## Band gap of Pb2SeS (single layer) as a function of biaxial strain in its plane

Which biaxial strain in its plane gives Pb2SeS (single layer) a band gap of 1.37 eV, within 0.01 eV? This is found by calculation, with vdW-DF-cx in VASP. Crystal structures were relaxed with PBEsol before these calculations. The available settings are 0, +0.5, +1 and +2 %, and no others.

The first run, at 0 %, gives 1.33 eV. The first run used the setting at one end of the range, and its value was too low. Only settings on one side remain, so +0.5 % is next. It gives 1.36 eV. This is close enough, and the search ends.